The question was at which biaxial strain in the (0001) plane the density of InBSbP (R3m) came to 5.249 g/cm³, within 0.020 g/cm³. This was answered by PBEsol calculations in Quantum ESPRESSO. Runs were possible only at -1.5, 0, +1.5 and +3 %.

The series began at 0 %, with a result of 5.381 g/cm³. So far the result was too high. It is known that stretching a crystal usually lowers its density. On that basis +3 % was chosen next. It gave 5.130 g/cm³.

Fitting a straight line to the last two runs gave about +1.6 %. The closest setting on hand, +1.5 %, was run next and gave 5.253 g/cm³. The result lay within the tolerance, so the search stopped there.